Which of these 12 point defects in crystals that contain zinc has a change in volume per atom of 1.23 %, within 0.20 %? To find out, we calculate the change in volume per atom candidate by candidate, with rigid-ion Morse in LAMMPS. For reference, we list the distance to the site's neighbours of each candidate. These values come from earlier calculations.

```
candidate   crystal structure                                                                defect  mean distance to neighbours (Å)
MgZnO2                  I-42d  Mn-doped, +0.75% biaxial strain in the (001) plane, cell of 32 atoms                            2.057
MgZn3O4                 I-42m                                            Ni-doped, cell of 32 atoms                            1.976
Mg3ZnSn2O8               R-3m                                            Ge-doped, cell of 28 atoms                            1.734
ZnSnO3                    R3c                                            Ge-doped, cell of 40 atoms                            1.931
TiZn2O4                P4_322                                            Zr-doped, cell of 28 atoms                            2.068
MgZn2O3                  P3m1                                                              12.5% Ni                            1.979
MgZnGe2O6                  R3                                            Si-doped, cell of 40 atoms                            1.843
Zn3CoO4                    Pm                                            Mg-doped, cell of 32 atoms                            1.986
ZnSiO3                    R-3                                                              7.14% Sn                            1.992
ZnO                  wurtzite                                            Mn-doped, cell of 36 atoms                            2.056
MgZnSnO4                 Imma                                            Ge-doped, cell of 28 atoms                            1.730
Mg2Zn3O5                  R3m                                                              11.1% Mn                            2.065
```

To choose among the candidates, we use a trend seen in earlier results for point defects in crystals that contain zinc: those with a larger distance to the site's neighbours mostly show a larger change in volume per atom. We start the search with Ge-doped Mg3ZnSn2O8 and obtain −2.41 %. This is too low, so we turn to a crystal with a larger distance to the site's neighbours: Mg-doped Zn3CoO4, whose distance to the site's neighbours is 1.986 Å. It gives 0.23 %. We are below the target, and a crystal with a larger distance to the site's neighbours comes next: Mn-doped MgZnO2, at 2.057 Å. Its result is 0.94 %. That lies below the target, so we look for a larger distance to the site's neighbours. The choice is Zr-doped TiZn2O4, whose distance to the site's neighbours is 2.068 Å, and the result is 2.52 %. The result is above the target. We therefore choose a candidate with a smaller distance to the site's neighbours, namely Mg2Zn3O5 with 11.1% Mn at 2.065 Å, and obtain 1.18 %. That matches the target of 1.23 %, so this is the crystal we wanted, and the search is complete after five runs.